This section searches 10 films that contain tellurium for an electron affinity of 3.44 eV within 0.04 eV. Each candidate is calculated in turn with PBE in Quantum ESPRESSO. The table below collects the band gap of every candidate from earlier calculations.

```
candidate          crystal structure                    film  band gap (eV)
Zn3Cd2TeS4(11-20)                R3m                   4.1 Å            2.5
Sc2Te2Se(11-20)                P-6m2                   4.4 Å            0.4
SnPb2TeS2(11-20)                P3m1                   6.5 Å            0.5
BiSb3Te3Se3(010)                  Cm                   8.3 Å            0.9
Pb3Te2S(10-10)                 P-3m1                  11.7 Å            0.4
Na2Au2TeSe(010)                 Amm2                   7.0 Å            1.4
ZnBe3Te2S2(11-20)                R3m                   3.8 Å            3.2
Zn3TeSeS(11-20)                 P3m1                   4.1 Å            2.5
Si2TeC2O7(010)                     –  8 Å, Te at the surface            1.6
ZnCd3Te2Se2(010)                  Cm                   4.4 Å            2.0
```

Earlier results for films that contain tellurium show that those with a larger band gap mostly have a smaller electron affinity. This guides the choice of candidates.

The search starts at ZnCd3Te2Se2(010), whose electron affinity is 3.61 eV. The result is too high. A larger band gap points to Zn3Cd2TeS4(11-20), with 2.5 eV, and the calculation gives 3.47 eV. This crystal meets the target of 3.44 eV, and the search stops.